### Finding the pressure that gives YInPt2P (P4/nmm) a chosen density of states near the Fermi level

The question is at which pressure the density of states near the Fermi level of YInPt2P (P4/nmm) reaches 0.49 states/eV per atom, within 0.01 states/eV per atom. Calculations with PBE in CP2K 2026.2 answer it. These calculations start from structures relaxed with PBEsol. Only the settings 0, 5, 10 and 15 GPa are available for runs.

The first run, at 10 GPa, gives 0.54 states/eV per atom.

The result is too high. A second point is needed to find the direction. At 15 GPa the value is 0.50 states/eV per atom. With 0.50 states/eV per atom, the run at 15 GPa lies within the tolerance. The search is complete after two runs.